# Search among crystals that contain tin for a crystal with a specified minimum direct gap

To identify a crystal with a minimum direct gap of 0.45 eV (tolerance 0.10 eV) among 10 crystals that contain tin, PBE calculations were run in CP2K 2026.2 for one candidate at a time. Earlier calculations had given the formation energy of every candidate. These values are collected in the following table.

```
candidate	formation energy (eV/atom)
HfSnO4 (P2_1/c)	-2.49
Cs2Sn4Br5Cl5 (Cm)	-1.27
Zr2TiSnO8 (I-42m)	-2.75
Lu2Sn2O7 (C2/m)	-2.31
Si3SnO8 (Pmm2)	-2.13
Sn2CO6 (C2)	-1.07
Zn4SnS5 (R3m)	-0.70
Ge3Sn2Te5 (C2/m)	-0.16
SrTi2SnO6 (P4/mmm)	-2.66
SnO2 (P6_422)	-1.03
```

For crystals that contain tin, previous results indicated that a higher formation energy was mostly accompanied by a smaller minimum direct gap. This trend was used to choose the next candidate. Starting with SnO2, we obtained 1.72 eV. The next candidate, Ge3Sn2Te5, was chosen for its higher formation energy of -0.16 eV/atom, because the previous value was too high. It gave 0.22 eV. The value was below the target. A crystal with a lower formation energy, Zn4SnS5 at -0.70 eV/atom, was calculated next and yielded 1.48 eV. The search ended without a match. From the results obtained and the rule that guided the search, the formation energy of the wanted crystal was expected to lie between -0.70 eV/atom and -0.16 eV/atom, but none of the untried candidates fell in that range. The closest result was that of Ge3Sn2Te5, at 0.22 eV.